Finding the share of C replaced by Si at which CN (Pnnm) reaches a chosen maximum zone-centre vibration frequency

We want to find the share of C replaced by Si at which CN (Pnnm) has a maximum zone-centre vibration frequency of 984.0 cm⁻¹, within 20.0 cm⁻¹. The runs are done with PBEsol, using the unnamed code. We should keep in mind that runs can only be made at the following settings: 0, 25, 50, 75 and 100 %.

The first calculation is done at 25 %. It gives 1223.3 cm⁻¹.

The result lies above the target, and one run alone does not tell us the direction. At 75 % we get 1072.3 cm⁻¹.

The last step went the right way but not far enough, so we go on to 100 %. This gives 984.0 cm⁻¹.

With this the target of 984.0 cm⁻¹ is reached within the tolerance, and the search ends after three runs.